Looking for the biaxial strain in its plane that gives Sn4TeSe3 (single layer) a minimum direct gap of 1.339 eV (within 0.008 eV). Using SCAN+rVV10 in VASP. Structures were relaxed beforehand with a different method, HSE06. Settings are limited to 0, +0.75, +1.5 and +2.25 %. Other values cannot be run.

Started at 0 %. Result: 1.176 eV. Too low at the first run, which sat at the edge of the settings. So we can only go one way. The next run uses +1.5 %. Result: 1.287 eV. From a straight line through the last two results: about +2.20 %. Nearest setting, +2.25 %, gives 1.336 eV. This meets the target of 1.339 eV. Done after three runs.

The runs above, listed in order:

| strain (%) | minimum direct gap (eV) |
|---|---|
| 0 | 1.176 |
| 1.5 | 1.287 |
| 2.25 | 1.336 |